This section looks for a substitution energy of −0.7 eV among 16 hafnium-doped crystals, with a tolerance of 0.1 eV. Calculations use PET-MAD-S 1.6 in UPET 0.3.1 and are done one by one.

The following table gives the distance to the site's neighbours of every candidate. The values come from earlier calculations.

| candidate | crystal structure | defect | mean distance to neighbours (Å) |
|---|---|---|---|
| TiTa2NbC4 | R3m | Hf-doped, cell of 32 atoms | 2.2552 |
| Zr3NbC4 | R-3m | Hf-doped, cell of 32 atoms | 2.3098 |
| TaWMoN3 | P3m1 | Hf-doped, cell of 24 atoms | 2.2340 |
| Ta2W | P4/mmm | Hf-doped, cell of 24 atoms | 2.9118 |
| Zr2CN | P4/mmm | Hf-doped, cell of 32 atoms | 2.3007 |
| TiTaMo2 | Heusler | Hf-doped, cell of 32 atoms | 2.8164 |
| ScAl | CsCl type | Hf-doped, cell of 32 atoms | 2.9031 |
| Ta3NbC4 | Pm-3m | Hf-doped, cell of 32 atoms | 2.2474 |
| LaTe | rock salt | Hf-doped, cell of 32 atoms | 3.0276 |
| YRh3B | Pm-3m | Hf-doped, cell of 35 atoms | 2.8666 |
| TaNbRu2 | P4/mmm | Hf-doped, cell of 32 atoms | 2.7150 |
| TiTaNb2C2 | P3m1 | Hf-doped, cell of 24 atoms | 2.2577 |
| TaB2 | P6/mmm | Hf-doped, +0.75% biaxial strain in the (0001) plane, cell of 24 atoms | 2.4592 |
| TiCuSb | P6_3/mmc | Hf-doped, cell of 36 atoms | 3.0209 |
| ZrTiN2 | P-6m2 | Hf-doped, cell of 36 atoms | 2.2289 |
| Ti3TaSi8 | Cm | Hf-doped, cell of 24 atoms | 2.7268 |

Earlier data on hafnium-doped crystals show a trend. A larger distance to the site's neighbours mostly comes with a higher substitution energy.

First candidate: Hf-doped TiTaMo2. Result: 0.2 eV.

The value is above the target, so we pick a smaller distance to the site's neighbours. Hf-doped TaNbRu2 has 2.7150 Å and gives −0.7 eV.

That is within the tolerance, so this crystal is the one sought. The search took two runs.